# A screen of crystals of four elements for a chosen mean nearest-neighbour distance

Among 12 crystals of four elements, we looked for one with a mean nearest-neighbour distance of 2.991 Å, within 0.040 Å. The mean nearest-neighbour distance was calculated with PET-OMAD-S in UPET, candidate by candidate. Each candidate came with a known mean atomic mass, shown below.

```
candidate    structure  mean atomic mass (u)
HfTaV2Ge2         P4mm                 101.1
Ge4SnTe4Se         R3m                  99.9
GaInAs2N4         P3m1                  48.8
ZnCd2Te2Se        P3m1                 104.1
Al5Ga2InN8          Cm                  31.3
Tl2Bi2TeSe3         Cm                 148.9
LiInCuAu         F-43m                  95.6
WGePbO6             P2                  62.2
AlGaIn2S6           R3                  51.9
Zn2BeSeS2         P3m1                  47.1
ZnCdHgS3            Cm                  79.1
NbSiGeC           P3m1                  51.4
```

We relied on a trend seen in crystals of four elements. Where the mean atomic mass was higher, the mean nearest-neighbour distance was mostly larger too. The next candidate was picked on that basis. Ge4SnTe4Se was calculated first. The mean nearest-neighbour distance was 2.845 Å. Below the target. A crystal with a higher mean atomic mass was needed. We took ZnCd2Te2Se (104.1 u), which gave 2.646 Å. ZnCd2Te2Se did not follow the rule. Its result moved away from the target. Mean atomic mass alone did not decide the outcome. We continued. Since the value was too low, the next candidate had a higher mean atomic mass. This was Tl2Bi2TeSe3, with a mean atomic mass of 148.9 u, and it gave 3.015 Å. This crystal met the target of 2.991 Å. The search ended.